Volume per atom among crystals of four elements

The task is to find, among 8 crystals of four elements, one with a volume per atom of 25.897 Å³, within 0.800 Å³. Candidates are calculated one by one with PBE in SIESTA.

The mean atomic mass is known for every candidate. It is given below:

```
candidate    structure  mean atomic mass (u)
BaCaBi2Sb2          Cm                139.81
BaSrRu2O6         Amm2                 52.31
NaLiP2F12         R-3m                 19.99
CuAgIrRu          P3m1                116.18
ZrSnPb2O6         P4mm                 72.03
ScZrHf2N          Cmcm                101.43
Mg2Hg2Te3Se       Fmm2                113.95
Ta2NbCN2          Imm2                 82.47
```

The choice is guided by earlier results. For crystals of four elements, a higher mean atomic mass mostly means a larger volume per atom.

Mg2Hg2Te3Se is calculated first and gives 34.051 Å³. This is too high. The next candidate should have a lower mean atomic mass. Ta2NbCN2, at 82.47 u, gives 11.798 Å³. A straight line through the last two results puts the target at a mean atomic mass of about 102.42 u. Of the remaining candidates, ScZrHf2N comes nearest, at 101.43 u. It gives 18.854 Å³. The search ends without a match. The results so far and the search rule place the wanted mean atomic mass between 101.43 u and 113.95 u. None of the untried candidates falls in that range. The closest result was 18.854 Å³, for ScZrHf2N.